### Na2S (antifluorite): adjusting biaxial strain in the (001) plane to reach a given volume per atom

I ask at which biaxial strain in the (001) plane the volume per atom of Na2S (antifluorite) reaches 22.292 Å³, within 0.060 Å³, and answer it with r2SCAN+D4 calculations in VASP. I can only run calculations at the following settings: -2, -1, 0, +1 and +2 %.

The run at 0 % comes first and gives 22.613 Å³.

I next try -2 %, because the current value is too high and stretching a crystal usually gives it more volume. The run gives 22.000 Å³.

From the last two runs, a straight line points to about -1.0 %. At -1 %, the nearest available setting, the result is 22.290 Å³.

This is within the tolerance, so I stop here.